For SiO2 (Fd-3m), we search for the biaxial strain in the (110) plane that gives a density of 1.93 g/cm³, within 0.01 g/cm³. Each run uses PET-OMAD-S+D3(BJ) in UPET. We can run the calculations only at -2, -1, 0, +1 and +2 %.

The first run, at 0 %, gives 1.95 g/cm³. The current value is too high. Physics tells us that stretching a crystal usually lowers its density. On that basis we pick +1 % next and get 1.93 g/cm³. This meets the target of 1.93 g/cm³ within the tolerance, which ends the search after two runs.